The aim was to find the pressure that brings the minimum optical phonon frequency of Si5Ge (Imm2) to 119 cm⁻¹, within 1 cm⁻¹. I calculated it with PET-OMat-S in UPET 0.3.1. My runs can be set up at 0, 2, 4, 6 and 8 GPa and nowhere else.

The first run, at 0 GPa, gives 122 cm⁻¹. At the extreme setting used first, the result was too high. I therefore turned to the remaining side and ran 4 GPa, which gives 116 cm⁻¹. The linear estimate from the last two runs is about 2.0 GPa. I used 2 GPa, the nearest setting available, and it gives 119 cm⁻¹. I accepted this value, since it lies within the tolerance, and made no further runs.